# The band gap of crystals of space group P1 and the search for a given value

I searched 12 crystals of space group P1 for a band gap of 3.56 eV, allowing 0.20 eV. The calculations were made with r2SCAN in the unnamed code, one candidate after another.

From earlier calculations, the mean nearest-neighbour distance of every candidate is already known. The values are as follows.

| candidate | mean nearest-neighbour distance (Å) |
|---|---|
| Ge3Se5O | 2.179 |
| LaYSiGeO7 | 1.792 |
| HfTi3Se8 | 2.548 |
| AlGa4Sb3AsP | 2.498 |
| Ga3In2AsN4 | 2.050 |
| AlIn5SbAs3PN | 2.372 |
| PtSi3P2 | 2.289 |
| SiGe2SnO8 | 1.721 |
| Zn2HgTe3 | 2.679 |
| Al2GaInN4 | 1.929 |
| La12Mg2InPb | 3.398 |
| ScGaSiGeO7 | 1.741 |

To choose the next candidate, I relied on earlier results for crystals of space group P1: those with a larger mean nearest-neighbour distance mostly show a smaller band gap.

I began with AlIn5SbAs3PN, whose band gap came out as 0.00 eV. Since this falls short of the target, I turned to a crystal with a smaller mean nearest-neighbour distance, namely SiGe2SnO8 (1.721 Å), and obtained 3.69 eV. That result identifies the crystal I was looking for, and no further candidates were examined.